# Which pressure gives Ti7C3N4 (I4mm) the wanted density

The question is at which pressure the density of Ti7C3N4 (I4mm) reaches 5.24 g/cm³, within 0.01 g/cm³. I answered it with PET-MAD-S 1.6 calculations in UPET 0.3.1. Settings other than 0, 1.5, 3 and 4.5 GPa cannot be run.

At 0 GPa, the first run gives 5.15 g/cm³.

The value so far is too low. Since pressure raises the density, the next run was 3 GPa, which gave 5.21 g/cm³.

The last two runs give a linear estimate of about 4.5 GPa. The next run is at 4.5 GPa, the nearest setting, and gives 5.24 g/cm³.

That is close enough to 5.24 g/cm³, so no further runs are needed.